To find which of 12 crystals that contain caesium comes within 0.090 eV of a minimum direct gap of 2.967 eV, I ran PW91 in VASP 6.6.1 for one candidate at a time. Before these calculations, the structures were relaxed with PBE, a different method. Below is the mean atomic mass of each candidate, which is already known.

| candidate | mean atomic mass (u) |
|---|---|
| CsScSO (Pmm2) | 56.5 |
| CsAgO (I4/mmm) | 85.6 |
| Cs2InBiBrCl5 (I4mm) | 84.7 |
| CsYSO (Pmm2) | 67.5 |
| Cs4HBr2F (Cmmm) | 88.9 |
| Cs2Se3 (Cmc2_1) | 100.5 |
| Cs2InSbBrCl5 (I4mm) | 76.0 |
| Cs4HI2F (Cmmm) | 100.7 |
| CsInSO (Pmm2) | 73.9 |
| CsPbBr3 (Pnma) | 116.0 |
| Cs6Cl4O (R-3c) | 86.8 |
| CsCdBr3 (P6_3/mmc) | 97.0 |

Earlier results for crystals that contain caesium show that those with a higher mean atomic mass mostly have a larger minimum direct gap. I used this to choose the candidates.

CsInSO comes first. The calculation gives 0.501 eV.

The value is too low, so a higher mean atomic mass is needed. CsPbBr3, at 116.0 u, gives 2.981 eV.

So this crystal is the one that was wanted, and no further candidates need to be checked.